Task: among 11 films with (010) faces that contain selenium, find one with an electron affinity of 4.245 eV (tolerance 0.020 eV). Method: PBEsol, in VASP 6.6.1, one candidate per run. For each candidate, the band gap is already available from earlier calculations:

| candidate | crystal structure | film | band gap (eV) |
|---|---|---|---|
| Ge5Te2Se2S(010) | Cm | 8.0 Å | 0.661 |
| BiSb3Te5Se(010) | Cm | 8.5 Å | 0.749 |
| HfPt2TeSe5(010) | Cm | 3.8 Å | 0.520 |
| Ge4SnTe3Se2(010) | Cm | 8.2 Å | 0.545 |
| Cd2Pb3Se5(010) | C2/m | 12.0 Å | 0.822 |
| Cu2SiSeS2(010) | Imm2 | 5.5 Å | 0.658 |
| MgCdSe2(010) | Pmn2_1 | 8.5 Å | 2.111 |
| LiInSe2(010) | Pna2_1 | 12.6 Å | 1.833 |
| Sc2Sb2Te5Se(010) | Cm | 8.0 Å | 0.322 |
| Cd5Se2S3(010) | Cm | 6.3 Å | 1.625 |
| Hg5Te4Se(010) | Cm | 6.8 Å | 0.722 |

The choice is guided by earlier results for films with (010) faces that contain selenium, in which those with a larger band gap mostly have a smaller electron affinity.

First candidate: Cd2Pb3Se5(010), with an electron affinity of 3.792 eV. Too low. Next candidate, smaller in band gap: Sc2Sb2Te5Se(010) (0.322 eV), with 4.545 eV. A straight line through the last two results puts the target at a band gap of about 0.521 eV. Nearest among those left: HfPt2TeSe5(010) (0.520 eV), which gives 4.926 eV. The result for HfPt2TeSe5(010) moved away from the target, against the rule of thumb. So band gap is not all that counts. The search continues. Since the last result is too high, the next candidate has a larger band gap: BiSb3Te5Se(010), at 0.749 eV, giving 4.056 eV. Estimate (straight line, last two results): band gap of 0.699 eV. Remaining candidate closest to it: Hg5Te4Se(010), 0.722 eV. Result: 4.248 eV. Hg5Te4Se(010) meets the target with 4.248 eV, after five runs.